The question is at which pressure the Fermi velocity of Mn2PBr (R3m) reaches 2.031 ×10⁵ m/s, within 0.007 ×10⁵ m/s. Calculations with rev-vdW-DF2 in VASP answer it. Only the settings 0, 1.5, 3 and 6 GPa are available for runs.

At 6 GPa the result is 2.174 ×10⁵ m/s. The opening run used the extreme setting at one end. Its value lay above the target. The remaining candidates all lie on one side of it. Of these, 3 GPa comes next. It yields 2.143 ×10⁵ m/s.

The value moved toward the target without reaching it. The next setting is 1.5 GPa. It yields 2.097 ×10⁵ m/s. The last two runs define a straight line. It meets the target at about -0.7 GPa. At 0 GPa, the nearest setting, the value is 2.034 ×10⁵ m/s. The result matches the target of 2.031 ×10⁵ m/s within the tolerance. The search stops after four runs.